The goal is a strain normal to the plane of 1.34 % for NiPtGe2 (Pmn2_1), within 0.10 %. We vary the biaxial strain in the (001) plane and calculate with PBEsol in VASP. Calculations are available only at -1, -0.5, +0.5 and +1 %.

We start at -0.5 %. This gives 0.67 %.

The current result is too low. It is known that a crystal that is stretched in a plane usually gets thinner across it. The search therefore moves to -1 %, which gives 1.33 %.

The tolerance is met, and the search ends here.